We have 10 crystals of space group R3m. We look for one with an elastic constant C44 of 5.0 GPa, within 0.9 GPa. Each candidate is calculated separately with SevenNet-0, using SevenNet.

The table lists the mean nearest-neighbour distance for each candidate. These values come from earlier calculations.

| candidate | mean nearest-neighbour distance (Å) |
|---|---|
| Rb2Ba3Sr3 | 4.26 |
| Ga7Sb2P5 | 2.40 |
| Hf2TiN2 | 2.21 |
| Al5AsP2N2 | 2.12 |
| NaBiTeSe | 3.07 |
| AlCuO2 | 1.84 |
| HfTaSiC | 2.35 |
| In5SbAs2P2 | 2.64 |
| Al2SbAs | 2.52 |
| MgMnS2 | 2.44 |

Among crystals of space group R3m, a larger mean nearest-neighbour distance mostly goes with a lower elastic constant C44. This is known from earlier results, and it guides our choice.

1. We start with Hf2TiN2. The result is 27.9 GPa.
2. We are too high. A crystal with a larger mean nearest-neighbour distance should help. NaBiTeSe has 3.07 Å and gives 12.1 GPa.
3. Too high. We move to a larger mean nearest-neighbour distance and choose Rb2Ba3Sr3 (4.26 Å). This gives 5.4 GPa.

So this is the crystal we wanted. The search took three runs.